## Selection from crystals of two elements on the basis of mean nearest-neighbour distance

The aim was to find which of 14 crystals of two elements has a mean nearest-neighbour distance of 2.03 Å to within 0.04 Å. Candidates were calculated one after another with VASP at the revTPSS level. The mean atomic mass of each candidate, which is already known, is listed in the following table.

```
candidate     structure  mean atomic mass (u)
SiGe5             I-4m2                 65.21
HfRu          CsCl type                139.78
PtS            P4_2/mmc                113.57
RhSb3              Im-3                117.05
AlN           rock salt                 20.49
YSn3         Cu3Au type                111.26
SiO2             rutile                 20.03
TiC         zinc blende                 29.94
LaSi2            P4_132                 65.03
Ca2Ge      antifluorite                 50.93
Bi2O3             P-3m1                 93.19
MnGe2            I4/mcm                 66.73
PtSb4              Ccce                136.42
Ge5Pb             I-4m2                 95.06
```

Candidates were selected with the help of earlier results for crystals of two elements, which show that a higher mean atomic mass mostly coincides with a larger mean nearest-neighbour distance.

Initially, Bi2O3 was calculated, and its mean nearest-neighbour distance was found to be 2.38 Å.

A crystal with a lower mean atomic mass was required, since the result was too high. For LaSi2, with 65.03 u, the calculation yielded 2.62 Å.

Contrary to expectation, the value obtained for LaSi2 lies further from the target, showing that the mean atomic mass alone does not govern the outcome. The search was continued. A crystal with a lower mean atomic mass was required, since the result was too high. For SiO2, with 20.03 u, the calculation yielded 1.77 Å.

According to a linear estimate, the target corresponded to a mean atomic mass of about 33.79 u. The next candidate was TiC (29.94 u), which gave 2.04 Å.

Agreement within the tolerance was thereby obtained, and the search among the crystals was ended after four runs.